The task is to find the biaxial strain in the (0001) plane at which SiGe3 (P3m1) has a density of 4.742 g/cm³, to within 0.010 g/cm³. I use Tersoff in LAMMPS 22 Jul 2025 for the runs. In this workflow I am limited to the settings -1.2, 0, +1.2 and +2.4 %.

The run at 0 % comes first and gives 4.655 g/cm³. At this point the result was too low. It is known that stretching a crystal usually lowers its density, so the next run used -1.2 % and gave 4.744 g/cm³. The value is within the tolerance, which completes the search in two runs.